Among 15 crystals that contain germanium, which one has an effective hole mass of 1.272 mₑ, within 0.080 mₑ? Calculations with LDA in VASP check one candidate at a time. Earlier calculations give the band gap of each candidate. The table lists them.

| candidate | band gap (eV) |
|---|---|
| ZrSi4GeN8 (R3m) | 1.34 |
| Th2SiGeO8 (I-4m2) | 4.41 |
| Ge4SN4O (Cm) | 2.67 |
| HfGeO4 (I4_1/amd) | 4.04 |
| Mg2SiGeN4 (P2_1) | 3.65 |
| Os4Si3Ge (R3) | 0.43 |
| ZrGeO4 (Cmmm) | 1.38 |
| GaInGeO4 (R3m) | 0.76 |
| RbKGe2O3 (R-3m) | 1.08 |
| Si11Ge (Pmm2) | 0.42 |
| SiGeS4 (I4_1/a) | 0.95 |
| YNbSiGeS8 (I-4m2) | 0.56 |
| GeSnC6 (P-42m) | 0.67 |
| SiGeSn2O8 (Immm) | 1.70 |
| Si2GeN4 (P1) | 3.86 |

The rule for crystals that contain germanium is simple. A larger band gap mostly comes with a larger effective hole mass. So band gap guides the search. We begin with GeSnC6 and get 0.422 mₑ. Too low. Next is SiGeSn2O8, whose band gap is larger (1.70 eV). The result is 1.298 mₑ. This is the crystal we were looking for.